Goal: find the pressure at which the lattice parameter a of La2TiGaO6 (P4/mmm) is 3.83 Å, give or take 0.01 Å. The calculations are done with PBEsol in the unnamed code. Only a fixed set of settings is available for runs, namely 0, 5, 10, 15 and 20 GPa.

Starting at 0 GPa, we get 3.89 Å. The value so far is too high. Since pressure usually shortens the lattice parameters, the next setting to try is 5 GPa, and it gives 3.86 Å. A straight line through the last two runs reaches the target at about 10.0 GPa. The nearest available setting is 10 GPa, which gives 3.83 Å. The target of 3.83 Å is met within the tolerance, and the search ends here.